We search among 11 crystals of space group Pmmm that contain cobalt for one with a Fermi velocity of 2.56 ×10⁵ m/s within 0.04 ×10⁵ m/s, computing one candidate after the other with PBEsol in the unnamed plane-wave code. From earlier calculations we already know the mean nearest-neighbour distance of every candidate. The table collects these values.

```
candidate  mean nearest-neighbour distance (Å)
FeCo2Pt                                   2.47
FeCo2Pd                                   2.45
MnFeCo2                                   2.41
CoCuAgSn                                  2.63
FeCo2Ni                                   2.46
TaCoSi2                                   2.57
ScCoH2                                    1.72
CoNiRu2                                   2.55
FeCoNiPt                                  2.54
Ta2CoNi                                   2.66
CoCuPt2                                   2.62
```

For crystals of space group Pmmm that contain cobalt, earlier results link a larger mean nearest-neighbour distance mostly to a higher Fermi velocity. We pick candidates with this in mind. A first calculation for FeCo2Pt yields 2.97 ×10⁵ m/s. We need a smaller mean nearest-neighbour distance and take MnFeCo2, with 2.41 Å. It returns 2.54 ×10⁵ m/s. That matches the target 2.56 ×10⁵ m/s within the tolerance, and the search stops at this crystal after two runs.